Here we look for a crystal among 16 oxygen vacancies in crystals that contain oxygen with a defect formation energy of 2.021 eV, within 0.200 eV, calculating the defect formation energy with PBEsol in VASP candidate by candidate. For each candidate, the maximum shift of a host atom is known from earlier calculations:

```json
[
  {"candidate": "Si3SnO8", "crystal structure": "C2", "defect": "O vacancy (site 4 of 4), cell of 23 atoms", "max. shift of a host atom (Å)": 0.5},
  {"candidate": "Zr2HfTiO8", "crystal structure": "Cm", "defect": "O vacancy (site 7 of 8), cell of 35 atoms", "max. shift of a host atom (Å)": 0.1},
  {"candidate": "Li2SiO3", "crystal structure": "Cmc2_1", "defect": "O vacancy (4-fold site), cell of 35 atoms", "max. shift of a host atom (Å)": 0.3},
  {"candidate": "Na2AlGaO4", "crystal structure": "C2/m", "defect": "O vacancy (next to 2 Al and 1 Ga), cell of 31 atoms", "max. shift of a host atom (Å)": 0.3},
  {"candidate": "SiO2", "crystal structure": "C2", "defect": "O vacancy (site 3 of 5), cell of 23 atoms", "max. shift of a host atom (Å)": 0.4},
  {"candidate": "ZrSiO4", "crystal structure": "I4_1/a", "defect": "O vacancy, cell of 23 atoms", "max. shift of a host atom (Å)": 0.2},
  {"candidate": "InFe4AgO8", "crystal structure": "I-4m2", "defect": "O vacancy (next to 1 Ag and 3 Fe), cell of 27 atoms", "max. shift of a host atom (Å)": 0.7},
  {"candidate": "AlGaIn2O6", "crystal structure": "P-6m2", "defect": "O vacancy (next to 3 Ga), cell of 29 atoms", "max. shift of a host atom (Å)": 0.1},
  {"candidate": "LiAlO2", "crystal structure": "R-3m", "defect": "O vacancy, cell of 27 atoms", "max. shift of a host atom (Å)": 0.1},
  {"candidate": "MnIn2FeO6", "crystal structure": "P-6m2", "defect": "O vacancy (next to 3 Fe), cell of 29 atoms", "max. shift of a host atom (Å)": 0.3},
  {"candidate": "NbV3O8", "crystal structure": "Cmmm", "defect": "O vacancy (site 2 of 3), cell of 23 atoms", "max. shift of a host atom (Å)": 0.4},
  {"candidate": "KLiTa2O6", "crystal structure": "Pmm2", "defect": "O vacancy (site 3 of 4), cell of 29 atoms", "max. shift of a host atom (Å)": 0.4},
  {"candidate": "RbHf2GaO6", "crystal structure": "P4/mmm", "defect": "O vacancy (4-fold site), cell of 29 atoms", "max. shift of a host atom (Å)": 0.9},
  {"candidate": "Ir3RuO8", "crystal structure": "Immm", "defect": "O vacancy (site 1 of 3), cell of 23 atoms", "max. shift of a host atom (Å)": 0.2},
  {"candidate": "ZrHfO4", "crystal structure": "P-4m2", "defect": "O vacancy (next to 2 Zr), cell of 23 atoms", "max. shift of a host atom (Å)": 0.1},
  {"candidate": "Ba2NbSnO6", "crystal structure": "P4/mmm", "defect": "O vacancy (next to 1 Nb and 1 Sn), cell of 29 atoms", "max. shift of a host atom (Å)": 0.5}
]
```

Among oxygen vacancies in crystals that contain oxygen, a larger maximum shift of a host atom has mostly gone with a lower defect formation energy in earlier results. That is a useful guide for picking the next candidate.

The search starts with the O vacancy in Li2SiO3, which gives 5.721 eV. That is above the target. Next comes the O vacancy in InFe4AgO8, with a larger maximum shift of a host atom of 0.7 Å, and it gives 1.998 eV. This is the crystal that was being looked for, so the search ends here.